### A screen of crystals that contain fluorine by band gap

Which of 9 crystals that contain fluorine has a band gap of 10.03 eV, within 0.20 eV? The band gap is calculated with PBE0 in VASP 6.6.1, one candidate at a time. All structures were first relaxed with PBE. Only then were the listed properties calculated, with a different method.

The following table gives the known mean atomic mass of every candidate.

| candidate | structure | mean atomic mass (u) |
|---|---|---|
| SrCa2F6 | I4/mmm | 31.31 |
| PbClF | P4/nmm | 87.22 |
| MgF2 | Imma | 20.77 |
| PbIF | P4/nmm | 117.70 |
| SrCaF4 | P4/mmm | 33.95 |
| InF3 | R-3c | 42.95 |
| Sr2CaMgF8 | I4/mmm | 32.63 |
| AlF3 | R-3c | 20.99 |
| LaLuF6 | P2/m | 53.48 |

To choose among the candidates, we use what earlier results for crystals that contain fluorine show: a higher mean atomic mass mostly comes with a smaller band gap.

1. The search starts with InF3, which gives 6.85 eV.
2. The result falls short, and the next choice is AlF3, whose mean atomic mass of 20.99 u is lower. It yields 10.71 eV.
3. That is too high, so the next candidate has a higher mean atomic mass: SrCa2F6, with 31.31 u. It gives 9.70 eV.

The search stops here without a result. Applied to the results so far, the rule used in this search narrows the mean atomic mass of the wanted crystal to the interval from 20.99 u to 31.31 u. No untried candidate lies in that interval. The closest computed value is 9.70 eV, which is that of SrCa2F6.